Which of 8 films that contain mercury has an ionisation energy of 5.399 eV, to within 0.040 eV? I answer it with LDA in PySCF, one candidate after another. Before these calculations, PBEsol serves to relax the crystal structures.

Here is the band gap for each candidate, as known from earlier calculations.

```
candidate         crystal structure                     film  band gap (eV)
Hg5Se4S(11-20)                  R3m                    6.5 Å          0.657
CdHgS2(100)                  Pmn2_1                    8.3 Å          1.314
HgSe(110)                         –   9 Å, Se at the surface          0.551
Hg2Pb3Te5(11-20)                  –  11 Å, Hg at the surface          0.168
Hg2TeSe(110)                      –   9 Å, Te at the surface          0.486
CdHgTeS(11-20)                  R3m                    8.7 Å          0.871
Hg2SeS(110)                       –    9 Å, S at the surface          0.565
HgS(10-10)                   P3_221                   11.9 Å          1.402
```

Among films that contain mercury, a larger band gap mostly goes with a higher ionisation energy, according to earlier results. That guides which candidate I try. For Hg2Pb3Te5(11-20), the first candidate, the ionisation energy comes out at 5.039 eV. Since the result lies below the target, I pick Hg2SeS(110), whose band gap is larger at 0.565 eV. It gives 5.636 eV. A straight line through the last two results puts the target at a band gap of about 0.407 eV. Of the crystals left, Hg2TeSe(110) comes nearest (0.486 eV), and it gives 4.910 eV. From the last two results, a straight line gives about 0.539 eV for the band gap. I take HgSe(110) (0.551 eV), the nearest candidate left, and get 5.378 eV. This lies within the tolerance, so the search ends with this crystal after four runs.